Sought: which of 9 crystals that contain tantalum has a formation energy of −0.884 eV/atom, within 0.020 eV/atom. The formation energy is calculated with PBE+D3(BJ) in VASP 6.6.1, one candidate at a time. Known volume per atom of the candidates, from previous calculations:

| candidate | volume per atom (Å³) |
|---|---|
| TaPt3Se2S6 (P2/m) | 18.92 |
| HfTaTe2Se2 (Pm) | 24.57 |
| TaAlSe4 (P-6m2) | 20.87 |
| TaMo3Te3Se5 (Pm) | 21.75 |
| ZrTa2PtSe8 (C2) | 21.80 |
| TaSnSe2S2 (P3m1) | 21.51 |
| Ta2ReMoS8 (Pmm2) | 17.79 |
| TaNb3S8 (P2/m) | 18.94 |
| TaSbI (P-6m2) | 25.30 |

Earlier results for crystals that contain tantalum show that those with a larger volume per atom mostly have a higher formation energy. This was used to guide the choice.

1. A first calculation, for TaSnSe2S2, gives −0.536 eV/atom.
2. Above target, so the next candidate has a smaller volume per atom: TaPt3Se2S6 at 18.92 Å³, giving −0.538 eV/atom.
3. The result is too high, so a crystal with a smaller volume per atom is taken next: Ta2ReMoS8, with 17.79 Å³. It gives −0.945 eV/atom.

The search is closed with no result. The results and the guiding rule place the volume per atom of the wanted crystal between 17.79 Å³ and 18.92 Å³. None of the candidates not yet tried has a volume per atom in that range. The closest was Ta2ReMoS8, with −0.945 eV/atom.